Searching among crystals of space group P-1 for a given mean nearest-neighbour distance

One at a time, 13 crystals of space group P-1 are calculated with PBEsol in GPAW until one has a mean nearest-neighbour distance of 1.83 Å, within 0.04 Å.

The table lists the known mean atomic mass of every candidate.

| candidate | mean atomic mass (u) |
|---|---|
| AlCu | 45 |
| PdPtAs4 | 100 |
| V2O5 | 26 |
| SiGe2SnO8 | 35 |
| Na4TiO4 | 23 |
| Ge2Sb2Te5 | 114 |
| SrV2P4O14 | 26 |
| Ag4TeO5 | 64 |
| Hf4ZnAl2Ga4Ag | 102 |
| BaCdAs2O7 | 47 |
| FeCuPt2F12 | 46 |
| Hf4ZnAlGa5Ag | 105 |
| Rh2SbSe8 | 87 |

In earlier results for crystals of space group P-1, mean atomic mass and mean nearest-neighbour distance mostly rise together, a higher mean atomic mass coming with a larger mean nearest-neighbour distance. The next candidate is chosen accordingly.

The first candidate is Hf4ZnAl2Ga4Ag, with a mean nearest-neighbour distance of 2.73 Å.

This is above the target. A candidate with a lower mean atomic mass should help, and V2O5 has one, at 26 u. Its result is 1.67 Å.

Linear estimate from the last two results: a mean atomic mass of about 37 u. Next is SiGe2SnO8, nearest at 35 u, giving 1.85 Å.

The search therefore ends here with the crystal sought.